The aim is to identify which of 10 crystals of space group I2_12_12_1 has a band gap of 0.6 eV within 0.1 eV. Candidates are calculated one after another with r2SCAN in VASP. These calculations were performed on structures that had already been relaxed at the PBEsol level.

The following table gives the known mean atomic mass of every candidate.

| candidate | mean atomic mass (u) |
|---|---|
| AlAgTeSe | 85 |
| LaTiNO2 | 47 |
| LaTiSe2N | 72 |
| BeSiCO | 16 |
| AlAuTeS | 96 |
| AlCuTeS | 63 |
| AlAgSeS | 61 |
| SiSeS | 46 |
| GeSeS | 61 |
| AlGaBiAs | 95 |

In earlier results for crystals of space group I2_12_12_1, the band gap is mostly smaller when the mean atomic mass is higher. The selection of candidates is based on this. As the first candidate, AlAgSeS is calculated, and its band gap comes out as 2.1 eV. This result is above the target, so a crystal with a higher mean atomic mass is taken next: AlAuTeS, whose mean atomic mass is 96 u. It gives 0.7 eV. With this result inside the tolerance, the crystal is identified as the one sought, after two runs.